The lattice parameter a of Na3Sb (Pmm2) is to be brought to 3.33 Å, within 0.01 Å, by adjusting the pressure. Each setting is calculated with r2SCAN using VASP. Calculations are available only at the following settings: 0, 1, 2 and 4 GPa.

At 0 GPa, the first run yields 3.45 Å. The next run uses 1 GPa and gives 3.39 Å. This choice follows from the value so far being too high, since pressure usually shortens the lattice parameters. On a straight line through the two latest runs, the target falls at about 2.0 GPa. At 2 GPa, the nearest setting, the value is 3.34 Å. This value is acceptable, being within the tolerance, and the search concludes with three runs in all.

For reference, the runs described above are tabulated here in the order in which they were performed.

| pressure (GPa) | a (Å) |
|---|---|
| 0 | 3.45 |
| 1 | 3.39 |
| 2 | 3.34 |